# Matching a desired effective hole mass within a set of crystals that contain silver

Which of 9 crystals that contain silver has an effective hole mass of 0.553 mₑ, within 0.080 mₑ? We answer this by calculating candidates one by one with PBE+D3(BJ) in SIESTA 5.4.2. Earlier calculations provide the minimum direct gap of each candidate, and we list these values here.

| candidate | minimum direct gap (eV) |
|---|---|
| LiAgCl2 (R-3m) | 3.15 |
| AlAgSi2N4 (I-4) | 2.78 |
| AlAgTe2 (I-42d) | 1.35 |
| Ag2Bi2SO3 (Imm2) | 0.41 |
| AgBiO2 (R-3m) | 2.00 |
| KAgO (I4/mmm) | 1.61 |
| CsAgO (I4/mmm) | 1.48 |
| LiAgGeS3 (P2_1) | 1.66 |
| Mg3Ag2Se4 (P-43m) | 0.95 |

In earlier results for crystals that contain silver, the minimum direct gap and the effective hole mass mostly rise together, those with a larger minimum direct gap having a larger effective hole mass. We follow this trend in choosing. We begin with AlAgTe2, which gives 0.289 mₑ. The value lies below the target, so the next candidate should have a larger minimum direct gap. We choose KAgO (1.61 eV) and obtain 2.915 mₑ. The last two results, taken along a straight line, point to a minimum direct gap of about 1.38 eV. Among those left, CsAgO with 1.48 eV is nearest, and it gives 2.290 mₑ. A search of this kind can end without a result, and this one did. The rule that steered the search, together with the values already obtained, places the wanted minimum direct gap between 1.35 eV and 1.48 eV. None of the remaining candidates lies in that interval, and the closest result, 0.289 mₑ, belonged to AlAgTe2.